Screening crystals that contain tantalum by density

Using PBE in VASP, we calculate the density of candidates from a set of 10 crystals that contain tantalum, one at a time, until one lies within 0.400 g/cm³ of 9.531 g/cm³.

Each candidate comes with a known mean atomic mass, listed below.

```
candidate	structure	mean atomic mass (u)
Ta3PbO	P4/mmm	153.2
KTaO3	cubic perovskite	53.6
KTaSe3	P2_1	91.4
SrTa3	Cu3Au type	157.6
Ta2N	P1	125.3
Ta3N4	P-43m	85.6
Ta2W	I4/mmm	181.9
Li2TaO2	P6/mmm	45.4
TaW2	P6/mmm	182.9
TaN	P-62m	97.5
```

Within crystals that contain tantalum, earlier results link the two properties. Crystals with a higher mean atomic mass mostly have a higher density, and we pick the next candidate with this in mind.

The search begins with KTaO3. Its density is 6.811 g/cm³. We are below the target. The next crystal, Ta3N4, has a higher mean atomic mass (85.6 u) and gives 9.632 g/cm³. This is the crystal we were looking for, so the search stops here.